Share of Li replaced by Na needed for a chosen band gap in LiGaSeS (P3m1)

We looked for the share of Li replaced by Na at which the band gap of LiGaSeS (P3m1) comes to 0.980 eV, allowing a tolerance of 0.009 eV. Each run used PBE in GPAW. Bear in mind that we can only look at 0, 33.3, 66.7 and 100 %, since those are the settings for which runs can be done here.

At 33.3 %, the starting point, the result is 0.901 eV.

That is too low, and one run alone does not show which way to move, so a second run was made at 100 %. It gives 1.038 eV.

From the last two runs, a linear estimate places the target at about 72 %. At 66.7 %, the closest available setting, the result is 0.982 eV.

This is within the tolerance of the target, so the search stops here after three runs.

All runs mentioned so far are collected in the following table, in the order they were carried out.

| share replaced (%) | band gap (eV) |
|---|---|
| 33.3 | 0.901 |
| 100 | 1.038 |
| 66.7 | 0.982 |